Setting pressure for a target mean nearest-neighbour distance in Cu7Ag (P-6m2)

The question is at which pressure the mean nearest-neighbour distance of Cu7Ag (P-6m2) reaches 2.3731 Å, within 0.0030 Å. Calculations with PET-OMat-S in UPET answer it. Each run must use one of the settings 0, 3, 6, 9 and 12 GPa.

The first run, at 0 GPa, gives 2.3934 Å.

The value so far is too high. It is known that pressure usually brings the atoms closer together. The next setting is chosen on the side this points to. That setting is 3 GPa. It gives 2.3736 Å.

The result matches the target of 2.3731 Å within the tolerance. The search stops after two runs.